I sought the strain along [100] under uniaxial stress at which the uniaxial stress of Cs3RbF4 (Cmmm) reaches -0.20 GPa within 0.04 GPa, using PBE calculations in GPAW. Calculations can be carried out only at the following settings: -1.5, -0.75, +0.75 and +1.5 %.

I started the search at +1.5 %, which gave 0.36 GPa. The value obtained so far was too high. Since more stretching needs more tensile stress, I chose +0.75 % as the next setting, which gave 0.18 GPa. The last two runs, joined by a straight line, point to about -0.83 %. At -0.75 %, the closest available setting, I obtained -0.19 GPa. This lies within the tolerance around the target of -0.20 GPa, so I ended the search after three runs.